Finding the strain along [001] under uniaxial stress that gives Cs2MgH2F2 (I4/mmm) the right minimum direct gap

At what strain along [001] under uniaxial stress does Cs2MgH2F2 (I4/mmm) arrive at a minimum direct gap of 4.331 eV, give or take 0.010 eV? The search below answers this with r2SCAN calculations in Quantum ESPRESSO. The geometry of each crystal came from an earlier relaxation with PBEsol, a method other than the one used for the values here. Because runs can only be performed at -3, -1.5, 0, +1.5 and +3 %, the question comes down to choosing among these settings.

The search begins at 0 %, where the result is 4.285 eV. Since the value is too low and the direction is not yet known, a second run is made at +1.5 %. It yields 4.237 eV. A linear estimate from the last two runs points to roughly -1.4 %, so the next run uses the nearest available setting, -1.5 %, and yields 4.336 eV. With that, the target of 4.331 eV is met within the tolerance, and three runs turned out to be enough.